**Search of crystals that contain lanthanum for a wanted formation energy**

The question is which of 9 crystals that contain lanthanum has a formation energy of −0.596 eV/atom, within 0.100 eV/atom. The formation energy is calculated with PBE in VASP, one candidate at a time.

Below is the mean atomic mass of each candidate, which is known in advance.

| candidate | mean atomic mass (u) |
|---|---|
| LaYAlGaO6 (R3) | 42.1 |
| La15ErNi13 (Amm2) | 103.9 |
| La2AlBiO6 (P-6m2) | 61.0 |
| La2AlPt4Si2Ge (P2_1/m) | 121.4 |
| La3Co8Si4B2 (Fmmm) | 60.1 |
| KLaHfTiO6 (F-43m) | 50.0 |
| LaNdCo10 (Pmmm) | 72.7 |
| La3Ga2TlPd3 (P-6) | 120.0 |
| CaLa4CdSe8 (I-4) | 95.7 |

The choice is guided by a trend seen in earlier results for crystals that contain lanthanum: a higher mean atomic mass mostly goes with a higher formation energy.

Starting with KLaHfTiO6, the result is −3.112 eV/atom.

Too low. Moving to a higher mean atomic mass, the next candidate is La3Ga2TlPd3 at 120.0 u, giving −0.624 eV/atom.

Done: La3Ga2TlPd3 gives −0.624 eV/atom, close enough to −0.596 eV/atom, after two runs.